Candidates from films with (110) faces with a required ionisation energy

This search goes through 12 films with (110) faces to find one with an ionisation energy of 5.0 eV within 0.1 eV. The calculations use HSE06 in VASP, one crystal at a time. These calculations start from structures that had previously been relaxed with PBE.

Previous calculations have established the band gap of each candidate. These values are collected here.

```
candidate,crystal structure,film,band gap (eV)
AlAs(110),zinc blende,22.3 Å,1.7
InAgSe2(110),I-42d,8.8 Å,1.9
NaBr(110),rock salt,4.3 Å,5.0
CdO(110),zinc blende,10.9 Å,1.5
CdSe(110),zinc blende,6.6 Å,2.3
BeS(110),zinc blende,5.2 Å,3.3
SiS2(110),I-42d,13.4 Å,3.5
CuInS2(110),I-42d,7.9 Å,1.7
HfSiTe4(110),Cmc2_1,11.4 Å,0.9
HfSiO4(110),F-43m,8.8 Å,1.8
ZnSnSb2(110),I-42d,4.5 Å,1.1
SiO2(110),rutile,6.0 Å,5.8
```

The choice of candidates is guided by earlier results for films with (110) faces, in which a larger band gap mostly came with a higher ionisation energy.

We start with NaBr(110), which gives 7.1 eV. Since the value is too high, the next candidate is CdSe(110), with a smaller band gap of 2.3 eV. Its result is 6.2 eV. To bring the value down, we go to a smaller band gap. The candidate HfSiTe4(110), at 0.9 eV, gives 5.1 eV. The search is complete after three runs, with this crystal as the result.